## Finding the pressure at which LiZnAs (half-Heusler) reaches a target volume per atom

At which pressure does the volume per atom of LiZnAs (half-Heusler) come to 16.443 Å³, within 0.070 Å³? This was determined from PBEsol calculations in VASP 6.6.1. Within this study, runs can be made at 0, 1.5, 3, 4.5 and 6 GPa and at no other setting.

Starting from 0 GPa, we obtain 16.961 Å³. At this stage the result was too high. It is known that pressure lowers the volume per atom, so 3 GPa was chosen next, giving 16.216 Å³. At 1.5 GPa, the setting closest to the linear estimate of 2.1 GPa, the result is 16.567 Å³. Neither 1.5 GPa nor 3 GPa, which are neighbouring settings, gives a result within the tolerance, although the target of 16.443 Å³ lies between their values. The closest result is that of 1.5 GPa, namely 16.567 Å³. A linear estimate between the two points gives about 2.0 GPa.